### Progress on finding the biaxial strain in the (001) plane that gives V2O5 (P2_1/m) the wanted volume per atom

Our aim was to locate the biaxial strain in the (001) plane at which V2O5 (P2_1/m) has a volume per atom of 11.32 Å³, allowing a deviation of 0.02 Å³, and we did this through a series of r2SCAN+D3(BJ) calculations in the unnamed code. The set of settings we were able to run comprises -2.4, -1.2, 0, +1.2 and +2.4 % and nothing else.

A first run at 0 % yielded 11.22 Å³.

The value obtained so far was too low, and since stretching a crystal usually gives it more volume, the search moved to +1.2 %, which gave 11.33 Å³. This brought the search to an end after two runs: the setting +1.2 % gives 11.33 Å³, as close to 11.32 Å³ as required.